## Tuning the volume per atom of CsPbI3 (cubic perovskite) by pressure

The question for CsPbI3 (cubic perovskite) is which pressure puts its volume per atom at 46.52 Å³, allowing 0.40 Å³ either way. We find out with PBEsol calculations in ABINIT. Only the settings 0, 1, 2 and 4 GPa were available for the calculations.

We start at 0 GPa, which gives 49.15 Å³.

The value so far is too high. Since pressure lowers the volume per atom, the next setting should lie on the side that corrects this, so we try 1 GPa, which gives 46.73 Å³.

Since the result now agrees with the target within the tolerance, no further runs are needed.